The target is a mean nearest-neighbour distance of 2.1584 Å for La3TaO7 (Cmcm), to within 0.0040 Å. Runs with r2SCAN in VASP 6.6.1 at different values of the share of La replaced by Y are used to locate it. The calculations are restricted to the following settings: 0, 16.7, 66.7, 83.3 and 100 %.

A first calculation at 100 % gives a value of 2.0880 Å. Since the value from the first run is too low and that run already used the end of the range, every remaining candidate lies on one side. The next candidate, 66.7 %, gives 2.0998 Å.

The change was in the right direction but too small, so we go on to 0 % and obtain 2.1607 Å. The search is therefore complete after three runs. An interpolation between the calculated points places the exact value of 2.1584 Å near 2.5 %.

The complete set of runs, in order of execution, is given in the table that follows.

| share replaced (%) | mean nearest-neighbour distance (Å) |
|---|---|
| 100 | 2.0880 |
| 66.7 | 2.0998 |
| 0 | 2.1607 |